Our question is at what biaxial strain in the (100) plane the band gap of NbAlBr2N2 (Pm) reaches 1.034 eV, allowing a tolerance of 0.009 eV. To answer it, we run calculations with PBE+D3(BJ) in GPAW 26.7.0. Only -0.5, 0, +0.5 and +1 % are available as settings for the runs, and any answer must be chosen from among them.

A first run at +1 % gives us 1.131 eV. Since the first run sat at the edge of the available settings and its value was too high, all remaining candidates lie on one side. Of these, +0.5 % comes next, and it gives 1.085 eV. Using a straight line through the last two points, we estimate that the target lies at about −0.05 %. The run at 0 %, the nearest available setting, yields 1.030 eV. This is close enough to 1.034 eV to count as a match, so no further runs are needed. In total we made three runs.